For TiOF2 (P4/mmm), what pressure gives a density of 3.155 g/cm³ within 0.006 g/cm³? Calculations with LDA, done in VASP, will tell us. The calculations can only be run at the following settings: 0, 1.5, 3, 4.5 and 6 GPa.

The first run, at 0 GPa, gives 3.121 g/cm³. The result so far is too low. Since pressure raises the density, the next setting should lie on the side that corrects this, so we ran 3 GPa, which gave 3.181 g/cm³. A linear estimate from the last two runs puts the target at roughly 1.7 GPa. The nearest setting available is 1.5 GPa, and the run there yields 3.151 g/cm³. That is close enough to the target of 3.155 g/cm³, and no further runs were needed. In total the search took three runs.